**Finding the thickness of a film with (0001) faces that gives Te (P3_121) a chosen work function**

For Te (P3_121), we want to find the thickness of a film with (0001) faces at which the work function comes to 4.59 eV, within 0.02 eV. We answer this with calculations using PBE in Quantum ESPRESSO 7.5. We cannot choose any setting we like here. The only ones we can run are 4, 9.9, 15.9 and 21.8 Å.

Our first calculation is at 15.9 Å, and the result is 4.63 eV. The value is above the target. With only one result, we do not yet know which direction lowers it, so we try 21.8 Å next and get 4.72 eV.

The value got worse, which means we went in the wrong direction. We next run at 9.9 Å, on the opposite side, and get 4.58 eV. This is within the tolerance, so we stop. In total the search needed three runs.